Which of these 10 films that contain aluminium reaches an ionisation energy of 6.7 eV, to within 0.1 eV? Candidates were calculated one by one, PBEsol in Quantum ESPRESSO. Earlier calculations give the following band gaps for the candidates:

| candidate | crystal structure | film | band gap (eV) |
|---|---|---|---|
| InAlN2(110) | P4/mmm | 8.8 Å | 0.54 |
| AlIn3P4(11-20) | P3m1 | 6.1 Å | 1.18 |
| VAlC2(11-20) | P6_3mc | 4.9 Å | 0.41 |
| AlPO4(001) | P2_1 | 13.4 Å | 4.68 |
| Al3Ga2As4P(100) | I-4m2 | 4.0 Å | 1.68 |
| AlGaO3(001) | C2/m | 5.6 Å | 2.15 |
| GaAlAs2(11-20) | R3m | 6.0 Å | 0.17 |
| Sc3AlIn2N6(100) | C2/m | 14.3 Å | 0.43 |
| Al2Ga2P3Cl3(100) | – | 10 Å, P at the surface | 1.29 |
| Al3In2B5N10(11-20) | – | 7 Å, In at the surface | 0.70 |

For films that contain aluminium, previous results show a trend: larger band gap, mostly higher ionisation energy. The choice of candidates follows it. Starting with Al2Ga2P3Cl3(100), the ionisation energy comes out as 5.5 eV. Since the value is too low, a larger band gap is needed. AlGaO3(001), with 2.15 eV, gives 6.7 eV. That is close enough to 6.7 eV to be within the tolerance, so this crystal is the one sought.